Calculations with r2SCAN, run in the unnamed code, are made one candidate at a time to find which of 8 crystals of space group P-42m reaches a Debye temperature of 191.7 K, within 10.0 K.

The table lists the mean nearest-neighbour distance of each candidate, taken from earlier calculations.

```
candidate   mean nearest-neighbour distance (Å)
ScAlGa2N4                                1.9420
ScAlIn2N4                                2.0023
Al2HgTe4                                 2.6785
Al4SbAs2P                                2.4557
FeCu3Se2S2                               2.3082
Ga4SbAs2P                                2.4469
Al2CdTe4                                 2.6769
ZnAl2Te4                                 2.6475
```

The choice here is guided by earlier results for crystals of space group P-42m: a larger mean nearest-neighbour distance mostly comes with a lower Debye temperature.

For ZnAl2Te4, the first candidate, the calculated Debye temperature is 229.9 K. To bring the value down, the search moves to a larger mean nearest-neighbour distance. With 2.6785 Å, Al2HgTe4 is chosen, and it gives 183.3 K. That matches the target of 191.7 K, so this is the crystal that was sought.